## Which of the films that contain strontium has the wanted surface energy

Problem: which of the 12 films that contain strontium has a surface energy of 0.646 J/m², to within 0.030 J/m²? The surface energy is calculated with PBE in VASP, one candidate at a time.

For reference, earlier calculations provide the mean nearest-neighbour distance of every candidate:

```
candidate,crystal structure,film,mean nearest-neighbour distance (Å)
SrPbTe2(11-20),R-3m,4.7 Å,3.07
Sr2FeO4(001),I4/mmm,18.7 Å,2.10
SrZn2As2(11-20),P-3m1,8.5 Å,2.63
SrZn2Si2(010),Imm2,6.6 Å,2.65
SrSnSe2(11-20),R-3m,8.8 Å,2.85
SrSi(001),Cmcm,12.1 Å,2.83
SrAl4(100),I4/mmm,4.5 Å,2.83
Sr2TiSnO6(100),I4/m,8.5 Å,2.06
Sr2CuO3(010),Immm,6.0 Å,2.14
SrAlCdSi2(11-20),P3m1,6.5 Å,2.61
Sr2ZrTiO6(100),I4/m,5.7 Å,2.03
SrPb(010),Cmcm,12.4 Å,3.35
```

Earlier results for films that contain strontium show that those with a larger mean nearest-neighbour distance mostly have a lower surface energy. This guides the choice.

The calculation for SrPbTe2(11-20), taken first, gives 0.280 J/m². Since the value falls short of the target, we choose a smaller mean nearest-neighbour distance: SrAlCdSi2(11-20) (2.61 Å), which gives 0.661 J/m². That is close enough to the target, so this crystal is the answer.